# Determination of the pressure at which LaAl3Au (I4mm) reaches a target lattice parameter c

This search determines the pressure that brings the lattice parameter c of LaAl3Au (I4mm) to 10.7604 Å, within 0.0080 Å. Calculations use PBEsol and are performed in VASP 6.6.1. Runs are available only at the following settings: 0, 1.5, 3 and 6 GPa.

Starting at 6 GPa, the result is 10.6896 Å. The current result is too low. It is known that pressure usually shortens the lattice parameters. Accordingly, 1.5 GPa is chosen next. Result: 10.8066 Å. A straight line through the two most recent results crosses the target at approximately 3.3 GPa. Calculated at 3 GPa: 10.7647 Å. This value lies within the tolerance around the target of 10.7604 Å, so the search stops here.

The table records each run in the sequence in which it was performed.

| pressure (GPa) | c (Å) |
|---|---|
| 6 | 10.6896 |
| 1.5 | 10.8066 |
| 3 | 10.7647 |